Which pressure puts the mean nearest-neighbour distance of Zr (hcp) where we want it

At what pressure does Zr (hcp) reach a mean nearest-neighbour distance of 3.1618 Å, to within 0.0020 Å? Calculations with EAM in LAMMPS can settle this. Only the following settings are available for the runs: 0, 1.5, 3 and 4.5 GPa.

The run at 0 GPa is the starting point, and it yields 3.1879 Å.

The value so far is too high. Since pressure usually brings the atoms closer together, the next setting to try is 1.5 GPa, and that gives 3.1739 Å.

The linear estimate through the last two runs is about 2.8 GPa. Running the nearest setting, 3 GPa, gives 3.1618 Å.

The result is within the tolerance around the target, which ends the search after three runs.

Here is the full list of runs, in the order I ran them:

| pressure (GPa) | mean nearest-neighbour distance (Å) |
|---|---|
| 0 | 3.1879 |
| 1.5 | 3.1739 |
| 3 | 3.1618 |